The search covers 11 crystals that contain boron. For each candidate, VASP calculates the volume per atom with MS2. The target is 18.264 Å³, with a tolerance of 0.700 Å³. The following table lists the mean atomic mass of the candidates, which is already known.

| candidate | mean atomic mass (u) |
|---|---|
| TiB2 (P6/mmm) | 23.16 |
| TaB2 (P6/mmm) | 67.52 |
| K2InBO4 (F-43m) | 33.48 |
| AlBP2 (P3m1) | 24.93 |
| YRh3B (Pm-3m) | 81.69 |
| AlBAs2 (R3m) | 46.91 |
| In7BAs8 (Pmm2) | 88.37 |
| Sc3TlB (Pm-3m) | 70.01 |
| B6As (R-3m) | 19.97 |
| Cr3B4 (Immm) | 28.46 |
| La3AlB (Pm-3m) | 90.90 |

Earlier results cover crystals that contain boron. They show that a higher mean atomic mass mostly comes with a larger volume per atom. The workflow uses this to pick candidates. The search starts with B6As. The result is 9.159 Å³. The target is higher than this result. The next choice is AlBAs2, whose mean atomic mass is higher, at 46.91 u. It gives 18.169 Å³. The target of 18.264 Å³ is met by this crystal. The search stops after two runs.